The task is to find, among 11 crystals that contain nitrogen, a crystal with a minimum optical phonon frequency of 132.08 cm⁻¹ give or take 7.00 cm⁻¹. We work through the candidates one by one, using PBEsol in the unnamed plane-wave code.

Earlier calculations provide the bulk modulus of every candidate, as listed here.

```
candidate   structure  bulk modulus (GPa)
TaMo3CN3         P3m1              259.21
Si2GeSn3N8         Cm              215.47
Si3Ge2SnN8         Cc              183.61
Y3InN           Pm-3m               94.34
B4PN3            P3m1              252.73
Ti4C3N          Pm-3m              278.14
Nb2VCN2          Amm2              318.02
NbMoN2          P-6m2              356.34
Al4PN3           P3m1              150.88
TiNb2CN2         Amm2              293.32
Ga2In5N7          R3m              144.68
```

Earlier results show that, for crystals that contain nitrogen, the minimum optical phonon frequency is mostly higher where the bulk modulus is higher. This is the rule we use to pick candidates.

First up is Nb2VCN2. Its minimum optical phonon frequency is 226.09 cm⁻¹.

That is too high, so next we take a crystal with a lower bulk modulus: Si2GeSn3N8, whose bulk modulus is 215.47 GPa. It gives 99.05 cm⁻¹.

A straight line through the last two results puts the target at a bulk modulus of about 242.13 GPa. Of the candidates left, B4PN3 comes nearest (252.73 GPa), and it gives 216.45 cm⁻¹.

After three runs, we have to stop here. The results and the search rule point to a bulk modulus somewhere from 215.47 GPa to 252.73 GPa, and no candidate we have not yet tried lies in that window. The nearest we came was Si2GeSn3N8's value of 99.05 cm⁻¹.